Tuning the uniaxial stress of MnGa4 (Im-3m) through the strain along [111] under uniaxial stress

Using PBE in GPAW, we search for the strain along [111] under uniaxial stress at which the uniaxial stress of MnGa4 (Im-3m) equals 1.84 GPa to within 0.50 GPa. The calculations, however, can be carried out only at -3, -1.5, +1.5 and +3 %, so any answer has to come from among these settings.

Starting at -3 %, we obtain -5.31 GPa. To correct a value that is too low, we use the fact that more stretching needs more tensile stress. It points to -1.5 % as the next setting, for which we find -2.44 GPa.

A linear estimate from the last two runs places the target near +0.7 %. The nearest setting we can use is +1.5 %, and there the calculation gives 2.14 GPa. Since this is within the tolerance of the target, the search ends at this point.

The following table brings together the runs from the preceding discussion, arranged in the order in which they were done.

```
strain (%)	uniaxial stress (GPa)
-3	-5.31
-1.5	-2.44
1.5	2.14
```